The aim here is a Debye temperature of 248 K for SrCl2 (fluorite), accurate to 1 K, and the setting to vary is the pressure. All runs use PET-OMAD-S in UPET. It is worth stating the constraint explicitly: the only settings available for runs are 0, 0.5, 1 and 1.5 GPa.

At 1 GPa, the starting point, the result is 245 K.

That is too low, and from one run we cannot tell which way to go. So we try 0.5 GPa as well, which gives 240 K.

If we draw a straight line through the last two points, it meets the target near 1.30 GPa. We take 1.5 GPa, the closest setting we have, and obtain 249 K.

With this the target of 248 K is reached within the tolerance, and the search ends after three runs.